The question is which of 11 single layers has an effective hole mass of 0.56 mₑ, within 0.01 mₑ. The effective hole mass is calculated for one candidate at a time with optB88-vdW in CP2K. Before these calculations, all structures had been relaxed with PBE+D3(BJ). Earlier calculations already give the band gap for every candidate, as listed here:

```
candidate     band gap (eV)
ZrHf2S6               1.208
HfSn2Se6              0.339
Sn5Se3S7              0.996
WMoSe4                1.524
WMoTeSe3              1.367
PtS2                  1.819
W2Se3S                1.667
BiSbTe2Se             0.975
Ga2TeSe               1.219
Bi2Sb2Te4SeS          0.954
WMo2Se4S2             1.627
```

Since earlier results for single layers show that a larger band gap mostly comes with a larger effective hole mass, that relation is used to decide which candidate to try.

For the first candidate, WMo2Se4S2, the calculated effective hole mass is 0.60 mₑ. As the result lies above the target, the search continues with WMoSe4, where the band gap is smaller at 1.524 eV, and obtains 0.56 mₑ. That matches the target of 0.56 mₑ, and the search ends after two runs.